Exercise: at which biaxial strain in the (001) plane does the Fermi velocity of MoB (Cmcm) reach 5.547 ×10⁵ m/s, within 0.020 ×10⁵ m/s? We answer this with rev-vdW-DF2 calculations in VASP. Consider only -1.6, -0.8, 0, +0.8 and +1.6 %, since runs at any other setting are not possible here.

At 0 %, the calculation yields 5.791 ×10⁵ m/s.

This is too high. One run does not show which direction lowers the value, so a second run is made at +0.8 %. It gives 5.666 ×10⁵ m/s.

A linear estimate based on the last two runs gives about +1.56 %. At +1.6 %, the nearest available setting, the result is 5.558 ×10⁵ m/s.

Since this agrees with the target 5.547 ×10⁵ m/s within the tolerance, the search stops here.